To determine the biaxial strain in the (0001) plane that gives KBrO3 (R3m) an effective hole mass of 1.544 mₑ (within 0.040 mₑ), I performed calculations with GLLB-SC in GPAW. The geometries come from an earlier relaxation with r2SCAN. The available data are limited to the settings 0, +1.2, +2.4 and +3.6 %.

A first calculation at +3.6 % yields 2.082 mₑ. I began at one end of the range of settings, and the result there was too high. All remaining candidates lie on the opposite side, so the second run uses +1.2 %. It gives 1.417 mₑ. The results at +1.2 % and +3.6 % fall on either side of the target. A run at +2.4 %, between them, gives 1.522 mₑ. This lies within the tolerance of the target, so I end the search here, after three runs. Interpolation between the calculated points places exactly 1.544 mₑ at approximately +2.45 %.